Aim: find the biaxial strain in the (0001) plane at which GaIn3Se2S2 (P3m1) has a density of 4.645 g/cm³ (tolerance 0.010 g/cm³). Method: rev-vdW-DF2, run in CP2K 2026.2. We are restricted to 0, +1.5, +3 and +4.5 %. Any other setting cannot be run.

The first calculation, at +3 %, comes out at 4.671 g/cm³. As the value is too high and stretching a crystal usually lowers its density, the search moves to +4.5 %. This gives 4.600 g/cm³. Neither +3 % nor +4.5 % is within tolerance, though the target (4.645 g/cm³) lies between their results and the two are neighbouring settings. The closer of the two is +3 %, with 4.671 g/cm³. By straight-line interpolation the target would be reached near +3.5 %.